Task: find the pressure that brings the volume per atom of Y3AlO6 (R3) to 11.982 Å³ (tolerance 0.040 Å³). Method: PBEsol, program: VASP. The set of settings for which results can be obtained is limited to 0, 3, 6, 9 and 12 GPa.

At 0 GPa, the first run yields 12.465 Å³.

The value so far is too high. Since pressure lowers the volume per atom, the next run uses 6 GPa. It gives 11.990 Å³. The result lies within the tolerance, and the search stops here, after two runs.